Which biaxial strain in the (010) plane gives TaWN2 (Pmm2) a volume per atom of 10.446 Å³, within 0.010 Å³? Runs with PBEsol in SIESTA are carried out until this is settled. Each run must use one of the following settings: -0.5, 0, +0.5 and +1 %.

At 0 %, the calculation yields 10.379 Å³.

It is known that stretching a crystal usually gives it more volume. With the present value too low, the search therefore continues with +1 %, and the result is 10.526 Å³.

According to a straight line through the last two points, the target lies at roughly +0.46 %. At +0.5 %, the nearest available setting, the value is 10.451 Å³.

Since this is within the tolerance, the search is complete.